To find a crystal with a transverse speed of sound of 3.131 km/s (tolerance 0.100 km/s) among 9 crystals of space group R-3c that contain oxygen, we calculated candidates individually with PET-OMat-S in UPET. For every candidate, the mean atomic mass is available beforehand, as listed below.

| candidate | mean atomic mass (u) |
|---|---|
| AlBO3 | 17 |
| GaBO3 | 26 |
| NdAlO3 | 44 |
| InBO3 | 35 |
| LaAlO3 | 43 |
| ScBO3 | 21 |
| Al2O3 | 20 |
| VBO3 | 22 |
| Ru2O3 | 50 |

Earlier results for crystals of space group R-3c that contain oxygen show that those with a higher mean atomic mass mostly have a lower transverse speed of sound, and this trend guided the choice of candidates. The first candidate, ScBO3, gives a transverse speed of sound of 4.819 km/s. With the value above the target, we turned to LaAlO3, whose mean atomic mass is higher at 43 u, giving 4.250 km/s. Next, Ru2O3 was chosen for its higher mean atomic mass of 50 u, since the previous value was too high. It yields 2.644 km/s. The result falls short of the target. Moving to a lower mean atomic mass, we calculated NdAlO3 (44 u) and obtained 4.211 km/s. With the results in hand and the search rule applied, the wanted crystal is expected to have a mean atomic mass between 44 u and 50 u. Among the candidates not yet tried, none lies in that range, and the search therefore ends here. The closest value was found for Ru2O3, namely 2.644 km/s.